The task is to find, among 14 films that contain copper, one whose surface energy is 2.396 J/m² to within 0.070 J/m². Each candidate is calculated in turn with LDA in Quantum ESPRESSO.

The following table gives the mean nearest-neighbour distance for each candidate, as obtained in earlier calculations.

```
candidate       crystal structure    film  mean nearest-neighbour distance (Å)
Sr2CuO4(001)               I4/mmm  12.1 Å                               2.0564
Cu2IN(100)                  I-4m2   3.5 Å                               1.9239
TiNiCu(110)                  I4mm   6.5 Å                               2.4278
Cu2Au(11-20)            CdI2 type   5.4 Å                               2.4179
Cu3AgO2(110)                 Cmce   8.7 Å                               1.8778
Al2Cu(100)                 I4/mcm   8.9 Å                               2.4393
MgCuO2(001)              I4_1/amd   4.5 Å                               1.9932
AlInCu2O4(010)               C2/m   6.0 Å                               1.8380
CuPt(110)                    P4mm   5.8 Å                               2.5160
CuSn(10-10)             NiAs type   7.1 Å                               2.5068
BaSrCuO3(010)                Imm2   6.0 Å                               2.1000
Cu4Au(10-11)                 R-3m   9.2 Å                               2.4402
Fe2CoCu(110)                 Pmmm   4.0 Å                               2.3312
Cu2O(111)                   Pn-3m   7.2 Å                               1.8077
```

The search is guided by a trend seen in earlier results for films that contain copper, where a larger mean nearest-neighbour distance mostly goes with a higher surface energy.

The search starts at BaSrCuO3(010), and the surface energy we obtain is 1.109 J/m². That is too low, so we turn to a crystal with a larger mean nearest-neighbour distance: CuPt(110), with 2.5160 Å. It gives 2.377 J/m². This crystal is the one we were looking for, since its result lies within the tolerance of the target.